For W5Mo2 (Fmmm), the biaxial strain in the (100) plane is varied until the density reaches 15.95 g/cm³ within 0.02 g/cm³, with each run calculated by PBE in the unnamed code. At settings other than 0, +0.75, +1.5 and +2.25 %, no runs could be done.

Starting at +0.75 % gives a value of 16.26 g/cm³. Up to this point the value was too high. It is known that stretching a crystal usually lowers its density, so the search moved to +1.5 % and obtained 16.10 g/cm³. The last two runs give a linear estimate of about +2.20 %. The nearest setting to this is +2.25 %, where the result is 15.94 g/cm³. This meets the target within the tolerance, which ended the search.